At what strain along [001] under uniaxial stress does the transverse strain of SrCu2O3 (Cmmm) reach −0.255 %, to within 0.030 %? We answer this with calculations using r2SCAN in VASP. Only the settings -3, -1.5, +1.5 and +3 % are open to calculation, so the search proceeds over this list alone.

A first calculation at −1.5 % yields 0.133 %. So far the value is too high. Since a crystal that is stretched in one direction usually shrinks across it, the next setting should lie on the side that corrects this, and we therefore try +1.5 %, which gives −0.129 %. If the last two results are joined by a straight line, the target falls at about +2.9 %. We calculate at +3 %, the available setting nearest to it, and get −0.245 %. This is within the tolerance of the target, so the search ends here.